**Finding a crystal with a given band gap among films that contain magnesium**

Which of 11 films that contain magnesium has a band gap of 2.406 eV, within 0.100 eV? We answer this one candidate at a time. Each calculation uses PBE in the unnamed code.

The mean nearest-neighbour distance of every candidate is known from earlier calculations. It is shown below.

```
candidate,crystal structure,film,mean nearest-neighbour distance (Å)
MgCd4Te4S(010),Cm,9.1 Å,2.6889
Na4MgTe2Cl2(100),I4/mmm,8.8 Å,2.7871
Mg3ZnIn2(010),P-62m,5.0 Å,2.9882
Mg2Cd2TeSe3(11-20),P3m1,11.0 Å,2.6161
Mg2ZnO3(010),Immm,4.3 Å,2.1217
MgAl(10-10),R-3m,8.8 Å,2.8746
MgZn3Cd2O6(10-10),P31m,15.3 Å,1.9973
La6MgIn(010),Cm,3.8 Å,3.3195
MgZn3O4(11-20),P3m1,6.6 Å,1.9219
MgZn3Se2S2(11-20),P3m1,4.0 Å,2.3333
MgCdSe2(11-20),R3m,4.3 Å,2.5419
```

The choice rests on earlier results for films that contain magnesium. There, a larger mean nearest-neighbour distance mostly comes with a smaller band gap.

Na4MgTe2Cl2(100) is calculated first. Its band gap is 1.221 eV.

This is too low. So a crystal with a smaller mean nearest-neighbour distance comes next. That is MgZn3Se2S2(11-20), with a mean nearest-neighbour distance of 2.3333 Å. It gives 2.856 eV.

The linear estimate from the last two results is a mean nearest-neighbour distance of about 2.4582 Å. The closest remaining candidate is MgCdSe2(11-20), with 2.5419 Å. Its result is 2.436 eV.

This crystal fits. The search is complete after three runs.